The goal is a crystal with a band gap of 0.45 eV, within 0.10 eV, from among 12 crystals that contain tin. Each candidate is computed separately using LDA in SIESTA. Earlier calculations provide the following formation energy for the candidates.

| candidate | formation energy (eV/atom) |
|---|---|
| Ag3Pd3Sn2 (Pm) | -0.285 |
| MgGe2SnO4 (I4mm) | -1.719 |
| HgSn2PbTe3Se (Amm2) | -0.317 |
| InNi3Sn2 (P6/mmm) | -0.207 |
| CaCu2SnSe3S (Cm) | -0.643 |
| MoSnSe4 (P2/m) | -0.351 |
| BaTiSnPbO6 (F-43m) | -2.764 |
| CdSnAs2 (R-3m) | -0.018 |
| HfSn2S6 (P-3m1) | -0.951 |
| Sn2SeS3 (Pmc2_1) | -0.555 |
| CdSnP2 (I-42d) | -0.057 |
| Sr2HfSnO6 (P4/m) | -3.266 |

In earlier results for crystals that contain tin, the formation energy and the band gap mostly move in opposite directions: a higher formation energy comes with a smaller band gap. The search uses this.

The search starts with HgSn2PbTe3Se, which gives 0.00 eV. The value lies below the target. Next comes CaCu2SnSe3S, which has a lower formation energy, namely -0.643 eV/atom, and gives 0.45 eV. The target was 0.45 eV. This crystal meets it within the tolerance, so the search stops here.